Which thickness of a film with (110) faces gives MnAl2Ni (P4/mmm) a maximum atomic spin moment of 2.98 μB, to within 0.01 μB? This is determined by calculations with PBE in VASP. No settings other than 4, 5.9, 7.9 and 9.9 Å can be run.

Run 1, at 5.9 Å: 3.13 μB. Since one run cannot show the direction, and the value is above the target, the next run is at 4 Å. It yields 3.17 μB. Wrong direction. The next run, at 9.9 Å, lies on the opposite side and yields 2.98 μB. This matches the target within tolerance. Three runs in total.